Which share of Pb replaced by Ag brings the gap between filled and empty levels of PbO (P4/nmm) to 0.244 eV? We accept anything within 0.040 eV. To find out, we run rev-vdW-DF2 in VASP. There are runs at 0, 6.25, 12.5 and 25 %. Those are the only settings we can use.

At 0 %, the first run gives 1.307 eV. With the extreme setting yielding an excessive value in the first run, the remaining candidates all lie on a single side. The subsequent calculation at 12.5 % returns 0.135 eV. We have bracketed it. The target falls between 0 % and 12.5 %. The next run is at 6.25 %, giving 0.225 eV. That result falls inside the tolerance. The search ends here, with three runs in total.

The table below lists every run described so far. They appear in the order in which they were done.

```json
[
  {"share replaced (%)": 0, "gap between filled and empty levels (eV)": 1.307},
  {"share replaced (%)": 12.5, "gap between filled and empty levels (eV)": 0.135},
  {"share replaced (%)": 6.25, "gap between filled and empty levels (eV)": 0.225}
]
```